We want to find the strain along [010] under uniaxial stress at which Mg6SO5 (P2/m) has a volume per atom of 10.633 Å³, give or take 0.006 Å³. To get there, we run PBEsol in VASP 6.6.1. Keep in mind that the choices are -2.25, -1.5, -0.75 and 0 %. We can't do a run at any other setting.

First try: -2.25 %, which gives 10.553 Å³.

We know that stretching a crystal usually gives it more volume. With the current value too low, the sensible next step is -0.75 %, and that gives 10.631 Å³. This result meets the target within the tolerance, and with two runs made, we're finished.